**Tuning the electron affinity of CrSBr (single layer) through the strain along the line at right angles to a shortest lattice vector under uniaxial stress**

To find the strain along the line at right angles to a shortest lattice vector under uniaxial stress at which CrSBr (single layer) attains an electron affinity of 5.464 eV, within 0.010 eV, we performed a series of PBE calculations with VASP. Since runs are possible only at -2.4, -1.2, 0, +1.2 and +2.4 %, the answer is restricted to these values.

The search started from 0 %, which gives a value of 5.391 eV. With the value below the target and only one run available, we probed the dependence with a calculation at -2.4 %, which gives 5.250 eV. Drawing a straight line through the last two points suggests that the target is reached at roughly +1.2 %. At the nearest available setting, +1.2 %, the calculation yields 5.461 eV. This value lies within the tolerance, so the search was complete after three runs.